The aim here is to find at which share of F replaced by H the lattice parameter a of CaF2 (fluorite) comes to 5.4453 Å, within 0.0030 Å. I answer this with TM calculations in VASP. Calculations can be carried out only at the following settings: 0, 37.5, 50, 87.5 and 100 %.

The initial calculation at 37.5 % resulted in 5.4311 Å.
The result is too low, but one point cannot show the direction of change, so I added a run at 87.5 %. This gave 5.3944 Å.
A linear estimate from the last two runs places the target near 18 %. I therefore ran at 0 %, the closest setting available, and obtained 5.4460 Å.
This is close enough to 5.4453 Å to fall within the tolerance, so no further runs were needed.